Matching a wanted effective electron mass among crystals of four elements

This search runs through 11 crystals of four elements, one PBEsol calculation in VASP at a time, until an effective electron mass of 0.32 mₑ, within 0.04 mₑ, turns up. The table below shows the band gap of every candidate, taken from earlier calculations.

```
candidate,band gap (eV)
ZnBe2CdO4 (Pm),1.42
MgZrAlIr (F-43m),0.99
InBiC3N6 (R3c),2.60
NaPTeSe (R3m),0.65
LuYSi2O7 (C2/c),4.70
TaAlN2O (C2/m),1.23
Zr2SiSnO8 (Pmmm),1.62
HfTi2SiO8 (P2/m),1.64
Sr4H4Br3Cl (I4mm),3.55
ZnBe3Se2S2 (R3m),1.60
Mg3Hg3Se4S2 (Cm),0.40
```

The search draws on a trend in earlier results for crystals of four elements. Those with a larger band gap mostly show a larger effective electron mass.

1. For HfTi2SiO8, the first candidate, the calculation returns 1.06 mₑ.
2. Since the value lies above the target, we choose Mg3Hg3Se4S2 for its smaller band gap, 0.40 eV. Its result is 0.06 mₑ.
3. The last two results, joined by a straight line, suggest a band gap of about 0.72 eV. Among those left, NaPTeSe (0.65 eV) fits best. Its result is 0.13 mₑ.
4. The result falls short. The next candidate, ZnBe2CdO4, has a larger band gap of 1.42 eV and yields 0.31 mₑ.

With that, the search finds its crystal and ends.